This section describes how I searched 13 crystals that contain hydrogen for a band gap of 9.1 eV (within 0.2 eV), computing the band gap for each candidate in turn with G0W0@PBE in VASP. The structures used here are those obtained from an earlier relaxation with r2SCAN+D3(BJ).

Each candidate's mean atomic mass is known in advance, as shown in the table below.

```
candidate           mean atomic mass (u)
TeH2O3 (P1)                        29.60
H2S (P4_2nm)                       11.36
LiHO (P4/nmm)                       7.98
MgH2O2 (P-3m1)                     11.66
K2SrH2Br2 (P4/mmm)                 46.81
H2SeO3 (P1)                        21.50
ScHO2 (R-3m)                       19.49
SnH4N2F2 (C2/m)                    20.97
H5C9Cl (P-1)                        9.91
ScHO2 (Cmc2_1)                     19.49
H2O (P4_2nm)                        6.00
HCl (Cmc2_1)                       18.23
H2Se (P4_2nm)                      27.00
```

I picked the next candidate using a trend seen in earlier results for crystals that contain hydrogen, where those with a higher mean atomic mass mostly have a smaller band gap.

The band gap of K2SrH2Br2, the first candidate, is 5.5 eV. Because this is too low, I picked H2SeO3 next, with a lower mean atomic mass (21.50 u). The calculation yields 6.8 eV. The value is below the target. Moving to a lower mean atomic mass, I calculated H2O, whose mean atomic mass is 6.00 u, and found 9.0 eV. The search therefore ends here, with this crystal as the one sought.